At which share of Pb replaced by Sn does Pb3SeS2 (I4/mmm) have a lattice parameter a of 4.118 Å? A deviation of up to 0.006 Å is accepted. The search uses PBEsol calculations run in VASP. Calculations can be performed at 0, 16.7, 66.7, 83.3 and 100 % and at no other setting.

A first run at 83.3 % gives 4.138 Å. The value is too high. A single run cannot show the direction. So a second run is made at 16.7 %, giving 4.206 Å.

The result moved away from the target. So the search turns to 100 %, on the other side. It gives 4.120 Å. This value is within the tolerance around the target of 4.118 Å. The search is complete after three runs.